## Share of Si replaced by Sn and the band gap of Si2GeN4 (Pm)

PBEsol calculations in VASP locate the share of Si replaced by Sn that gives Si2GeN4 (Pm) a band gap of 0.9 eV, within 0.2 eV. The setup permits calculations at 0, 25, 50, 75 and 100 % and at no other settings.

The search begins at 25 %, which gives 2.4 eV. With the value too high and only one run done, we test 0 % to find the direction. It returns 3.6 eV. The linear estimate from the last two runs puts the target near 56 %. We run the closest setting, 50 %, and get 1.7 eV. The straight line through the two latest runs hits the target at about 71 %. We take 75 %, the nearest setting, and obtain 1.0 eV. That result meets the tolerance, and the search ends after four runs.